**Finding the biaxial strain in the (100) plane that gives In2Ni6BiSb (Pmm2) its wanted strain normal to the plane**

This search targets a strain normal to the plane of 0.90 %, within 0.09 %, for In2Ni6BiSb (Pmm2). The variable is the biaxial strain in the (100) plane, and PBEsol calculations in SIESTA 5.4.2 supply each value. Runs are available at -1, -0.5, +0.5 and +1 % and at no other settings.

The first run, at -0.5 %, gives 0.48 %. The current result is too low, and a crystal that is stretched in a plane usually gets thinner across it. The next run therefore uses -1 % and yields 0.96 %. This meets the target of 0.90 % within the tolerance, so no further runs are needed. Interpolation between the runs puts exactly 0.90 % at about -0.938 %.